Finding the share of Ba replaced by Sr at which BaO (NiAs type) reaches a target band gap

Calculations with PBEsol in the unnamed code were used to determine the share of Ba replaced by Sr at which BaO (NiAs type) attains a band gap of 2.641 eV, within 0.030 eV. Only the settings 0, 33.3, 66.7, 83.3 and 100 % are accessible in the present set of runs.

A first calculation at 66.7 % results in 2.697 eV.

To establish a direction after this too-high value, we calculated at 33.3 %, obtaining 2.572 eV.

Neither 33.3 % nor 66.7 %, which are neighbouring settings, gives a result within the tolerance, although the target of 2.641 eV lies between their values. The closest result is that of 66.7 %, namely 2.697 eV. A linear estimate between the two points gives about 52 %.